The question is which of 10 films with (010) faces that contain phosphorus has an ionisation energy of 5.56 eV, within 0.02 eV. The ionisation energy is calculated with HSE06@PBE in GPAW 26.7.0, one candidate at a time. The structures used here come from an earlier relaxation with PBEsol.

The following values of the band gap were calculated earlier. There is one per candidate.

| candidate | crystal structure | film | band gap (eV) |
|---|---|---|---|
| Al6SbAsP4(010) | Cm | 17.9 Å | 1.2 |
| AlGa4InAs2P4(010) | Cm | 17.8 Å | 1.4 |
| AlGa2In2P5(010) | Cm | 7.9 Å | 2.1 |
| Ga3As2P(010) | Imm2 | 17.8 Å | 1.5 |
| GaIn3As2P2(010) | Cm | 4.2 Å | 2.3 |
| AlInP2(010) | Cm | 6.0 Å | 1.9 |
| Ga2InP3(010) | Imm2 | 17.7 Å | 1.5 |
| Al2GaP2N(010) | – | 12 Å, N at the surface | 1.5 |
| Ag3SnP7(010) | P2_1/m | 16.5 Å | 0.6 |
| Al2Ga3AsP4(010) | Cm | 7.8 Å | 1.9 |

Earlier results for films with (010) faces that contain phosphorus show a trend. Those with a larger band gap mostly have a higher ionisation energy. This trend guides the choice of candidates. The search starts with Al6SbAsP4(010). The result is 5.46 eV. The result is below the target. The next candidate should have a larger band gap. That is AlGa4InAs2P4(010), at 1.4 eV, which gives 5.55 eV. The result is within the tolerance of the target. This crystal is the answer, found after two runs.